### Which of the crystals of space group R-3m has the target Debye temperature?

Which of 14 crystals of space group R-3m has a Debye temperature of 291 K, within 20 K? We calculate the Debye temperature one candidate at a time with PET-OMAD-S in UPET.

From earlier calculations, the volume per atom is already known for every candidate:

```
candidate,volume per atom (Å³)
Al2SbP,19.1
YZn,24.0
Zr3Hf4N7,11.6
Sr2NCl,22.3
Sc2AlInN4,10.8
Hf2BC,13.0
Cu2AgPt,13.7
Li,20.2
MgCdSe2,21.4
ScAlBi2,26.0
Sr2HN,19.1
Zr4NbN5,11.5
Zr2Hf3N5,11.5
Nb2MoB6,8.9
```

Past results for crystals of space group R-3m point the way: a larger volume per atom has mostly come with a lower Debye temperature, and the choice follows from that.

Our first calculation is for Zr3Hf4N7 and gives 530 K. The result is too high, so the next volume per atom should be larger. Al2SbP has 19.1 Å³. It gives 347 K. A linear estimate based on the last two results gives a volume per atom of roughly 21.4 Å³. Among those left, MgCdSe2 is closest at 21.4 Å³. Its result is 289 K. This crystal meets the requirement, which finishes the search after three runs.